Locating a crystal with a specified ionisation energy among sheets that contain tellurium

This workflow searches 11 sheets that contain tellurium for an ionisation energy of 4.2 eV, accepting results within 0.1 eV. Each candidate is calculated in turn with r2SCAN+rVV10 in VASP.

For reference, the table below lists the band gap of every candidate, taken from earlier calculations.

<table>
<tr><th>candidate</th><th>form</th><th>band gap (eV)</th></tr>
<tr><td>MoTe2</td><td>parallel, Te over Te</td><td>1.153</td></tr>
<tr><td>Ge4TeSe3</td><td>2 layers</td><td>1.199</td></tr>
<tr><td>PtTeSe</td><td>single layer</td><td>0.648</td></tr>
<tr><td>GaTeCl</td><td>single layer</td><td>2.689</td></tr>
<tr><td>CdMoTeO6</td><td>single layer</td><td>3.581</td></tr>
<tr><td>Bi2Te3</td><td>turned 180°, Te over Te</td><td>1.112</td></tr>
<tr><td>Bi2Sb2Te4SeS</td><td>single layer</td><td>0.930</td></tr>
<tr><td>ScInTe3</td><td>single layer</td><td>0.838</td></tr>
<tr><td>ScTeCl</td><td>single layer</td><td>2.295</td></tr>
<tr><td>Ge2TeSe</td><td>2 layers</td><td>0.971</td></tr>
<tr><td>SnTe</td><td>2 layers</td><td>0.621</td></tr>
</table>

The search draws on a trend seen in earlier results for sheets that contain tellurium, where a larger band gap mostly comes with a higher ionisation energy.

We begin with GaTeCl, which gives 6.8 eV. As the value exceeds the target, a crystal with a smaller band gap is chosen next. This is SnTe, at 0.621 eV, and the result is 4.2 eV. With this result inside the tolerance, the crystal sought has been found.